# Finding the strain along [010] under uniaxial stress at which ZnAl6SnN8 (Pm) reaches a target volume per atom

The aim of this numerical experiment is to find the strain along [010] under uniaxial stress at which the volume per atom of ZnAl6SnN8 (Pm) reaches 11.31 Å³, within 0.01 Å³, using PBE calculations in VASP. Runs are available at -4.5, -3, -1.5 and 0 % and at no other setting.

At 0 %, the starting point of the search, the result is 11.40 Å³.
As the current result is too high and stretching a crystal usually gives it more volume, the search continues on the side this indicates, with -1.5 %. That run gives 11.31 Å³.
This lies within the tolerance around the target of 11.31 Å³, so the search ends here after two runs.